# Volume per atom of Nb3AsP2 (C2) as a function of biaxial strain in the (001) plane

Calculations with PBEsol in VASP 6.6.1 are used to find the biaxial strain in the (001) plane at which the volume per atom of Nb3AsP2 (C2) comes to 15.653 Å³, allowing a deviation of 0.040 Å³. It should be understood that results can be obtained solely at -1.6, -0.8, 0, +0.8 and +1.6 %.

At 0 %, the starting point, the result is 16.062 Å³.

The next run uses -1.6 % and gives 15.658 Å³. This setting was chosen because the value so far was too high, and stretching a crystal usually gives it more volume.

This result agrees with the target of 15.653 Å³ within the tolerance, and the search ends after two runs.